Finding the pressure at which LaAgSO (P3m1) reaches a target lattice parameter c

At which pressure does the lattice parameter c of LaAgSO (P3m1) reach 5.711 Å, within 0.003 Å? This question is answered by calculations with PET-OMAD-S+D3(BJ) in UPET 0.3.1. Runs are available at 0, 0.5, 1 and 1.5 GPa and at no other settings.

Starting at 0.5 GPa, the value comes out as 5.726 Å. It is known that pressure usually shortens the lattice parameters. With the present value too high, the search therefore continues with 1.5 GPa, and the result is 5.689 Å. A straight line through the last two runs reaches the target at about 0.91 GPa. The nearest available setting is 1 GPa, which gives 5.710 Å. This result lies within the tolerance of the target, and the search ends here.